## Screening boron-doped crystals for a specified maximum gap near the Fermi level

Among 10 boron-doped crystals, one with a maximum gap near the Fermi level of 3.4 eV, within 0.2 eV, was to be found. Candidates were calculated one at a time with PBE in GPAW 26.7.0.

For each candidate the distance to the site's neighbours was known beforehand from earlier calculations, as shown in the following table.

```json
[
  {"candidate": "Si3GeO8", "crystal structure": "C2/m", "defect": "B-doped, cell of 36 atoms", "mean distance to neighbours (Å)": 1.96},
  {"candidate": "SiGe", "crystal structure": "Cm", "defect": "B-doped, cell of 24 atoms", "mean distance to neighbours (Å)": 2.14},
  {"candidate": "SiO2", "crystal structure": "C2", "defect": "B-doped, cell of 24 atoms", "mean distance to neighbours (Å)": 1.47},
  {"candidate": "Si3SnC4", "crystal structure": "P3m1", "defect": "B-doped, cell of 32 atoms", "mean distance to neighbours (Å)": 2.07},
  {"candidate": "Si7Ge", "crystal structure": "P-4m2", "defect": "B-doped, −3% biaxial strain in the (001) plane, cell of 32 atoms", "mean distance to neighbours (Å)": 2.07},
  {"candidate": "Zn4Te2SeS", "crystal structure": "P3m1", "defect": "B-doped, cell of 32 atoms", "mean distance to neighbours (Å)": 2.26},
  {"candidate": "BaGeF6", "crystal structure": "R-3m", "defect": "B-doped, +1.6% biaxial strain in the (0001) plane, cell of 32 atoms", "mean distance to neighbours (Å)": 1.91},
  {"candidate": "Si7Ge3", "crystal structure": "R3m", "defect": "B-doped, cell of 30 atoms", "mean distance to neighbours (Å)": 2.12},
  {"candidate": "Si2Ge", "crystal structure": "Cm", "defect": "B-doped, cell of 24 atoms", "mean distance to neighbours (Å)": 2.11},
  {"candidate": "LiC", "crystal structure": "Immm", "defect": "B-doped, −1.5% biaxial strain in the (100) plane, cell of 32 atoms", "mean distance to neighbours (Å)": 1.37}
]
```

The candidates were chosen with the help of earlier results for boron-doped crystals, in which a larger distance to the site's neighbours mostly goes together with a smaller maximum gap near the Fermi level. The first calculation was done for B-doped SiO2 and gave a maximum gap near the Fermi level of 5.5 eV. Too high a result was obtained, and the next candidate, B-doped BaGeF6, was picked for its larger distance to the site's neighbours of 1.91 Å. Its result is 5.3 eV. The result exceeded the target, and B-doped SiGe, whose distance to the site's neighbours was 2.14 Å, was chosen for its larger distance to the site's neighbours. It gave 0.4 eV. By a linear estimate through the last two results, the target lies at a distance to the site's neighbours of about 2.00 Å. Among the remaining candidates, B-doped Si3GeO8 is closest, at 1.96 Å, and gave 3.3 eV. This agrees with the target of 3.4 eV within the tolerance, and the search was concluded with this crystal. In total, four runs were made.